Using MACE with MACE-MPA-0+D3(BJ), the shear modulus is calculated for one candidate at a time, to find which of 12 crystals of space group C2 has a value of 42 GPa, within 2 GPa.

The volume per atom of each candidate is already known from earlier calculations and is listed in the table below.

| candidate | volume per atom (Å³) |
|---|---|
| Zn2Sn2As3P | 24.55 |
| Si2CO6 | 10.46 |
| CdGe2SnO7 | 13.13 |
| YScN2 | 12.92 |
| TiNbI8 | 36.64 |
| Si2GeO6 | 12.99 |
| P4S3O3 | 19.02 |
| Al3AsP2O12 | 13.29 |
| Si3CO8 | 11.64 |
| LaLuTa2O8 | 12.74 |
| Y2TaNbO8 | 12.50 |
| MgSc3HfIn3O12 | 14.53 |

Among crystals of space group C2, the shear modulus has mostly been found to decrease as the volume per atom becomes larger in earlier results, so this helped decide which candidate to try next.

For the first candidate, Al3AsP2O12, the calculated shear modulus is 30 GPa.

The result lies below the target, so Si2CO6 is tried next, as its volume per atom is smaller (10.46 Å³). It gives 69 GPa.

A straight line through the two latest results points to a volume per atom near 12.42 Å³. The remaining candidate closest to this is Y2TaNbO8 (12.50 Å³). The calculation yields 68 GPa.

The result lies above the target, so CdGe2SnO7 is tried next, as its volume per atom is larger (13.13 Å³). It gives 42 GPa.

With this value inside the tolerance, this crystal is the one that was looked for.